Here is a search problem. For Zn2GaPN4 (I-4), at which biaxial strain in the (001) plane does the maximum zone-centre phonon frequency without LO shift come to 851.4 cm⁻¹ within 1.0 cm⁻¹? The runs use PET-MAD-S 1.6 in UPET. The available settings are limited to 0, +1, +2 and +3 %.

The first run, at 0 %, gives 868.6 cm⁻¹. We began at one end of the range and got a value above the target. The search can only continue in one direction now. Trying +1 % gives 859.9 cm⁻¹. From the last two results, a straight line suggests about +2.0 %. So we try +2 %, the nearest available setting. The result is 851.9 cm⁻¹. That is within the tolerance of the target, so no further runs are needed.